Matching a set mean nearest-neighbour distance within a group of crystals that contain sulfur

Search over 13 crystals that contain sulfur for a mean nearest-neighbour distance of 2.297 Å within 0.020 Å. Method: PBEsol in VASP 6.6.1, one candidate per run. Already available for all candidates is the mean atomic mass:

```
candidate,mean atomic mass (u)
Cd4TeSeS2 (Amm2),90.0
BaAg2GeSeS3 (Cm),75.1
TaNbW2S8 (Pm),74.8
FeS2 (Pa-3),40.0
ZnHgS2 (Pmc2_1),82.5
Cs2S (P6_3/mmc),99.3
TaInS2 (P-6m2),90.0
Sc2Ni3S2 (R-3m),47.2
NaCSN (Pbcm),20.3
Tl3AsS3 (R3m),112.0
GaPSe2S2 (C2),53.8
MgBeHgS3 (P3m1),55.0
KNaTa2S6 (P4/mmm),61.6
```

Among crystals that contain sulfur, a higher mean atomic mass has mostly gone with a larger mean nearest-neighbour distance in earlier results, and the choice follows this.

For ZnHgS2, tried first, the mean nearest-neighbour distance comes out at 2.377 Å. The result is too high. BaAg2GeSeS3, with the lower mean atomic mass of 75.1 u, follows and gives 2.437 Å. The rule of thumb fails for BaAg2GeSeS3: its result is further from the target. Mean atomic mass does not settle it, so the search continues. To come down, the search turns to a lower mean atomic mass: KNaTa2S6 (mean atomic mass 61.6 u) yields 2.593 Å. Against the rule of thumb, KNaTa2S6 lands further from the target. Mean atomic mass alone does not decide, and the search goes on. To come down, the search turns to a lower mean atomic mass: FeS2 (mean atomic mass 40.0 u) yields 2.191 Å. Linear estimate from the last two results: mean atomic mass about 45.7 u. Closest remaining: Sc2Ni3S2 at 47.2 u, result 2.297 Å. This crystal is therefore the answer, found after five runs.